**The mean nearest-neighbour distance of crystals that contain platinum: finding a match to a target**

Among 10 crystals that contain platinum, one with a mean nearest-neighbour distance of 2.54 Å, within 0.01 Å, is sought. Candidates are calculated one at a time with r2SCAN in the unnamed plane-wave code.

The table lists the known mean atomic mass of every candidate.

```
candidate	mean atomic mass (u)
Ta8Ni3Pt (P422)	152
PtWGe2 (Heusler)	131
Ti4NiPt3Ge4 (P-43m)	94
Ca2TiPtO6 (I4/m)	42
CuPt (Pmmn)	129
Fe2NiPt5 (I4/mmm)	143
ZrPtGe2 (P4/nmm)	108
Cr2Pd3Pt5 (Pm)	140
Ni2PdPtSi2Ge2 (Pm)	78
Cu3Pt (Pmmm)	96
```

In earlier results for crystals that contain platinum, mean atomic mass and mean nearest-neighbour distance mostly rise together, a higher mean atomic mass coming with a larger mean nearest-neighbour distance. The next candidate is chosen accordingly.

1. The first result, for CuPt, is 2.56 Å.
2. The value is too high, so Cu3Pt is tried next for its lower mean atomic mass of 96 u. It gives 2.54 Å.

That meets the target of 2.54 Å, and the search stops after two runs.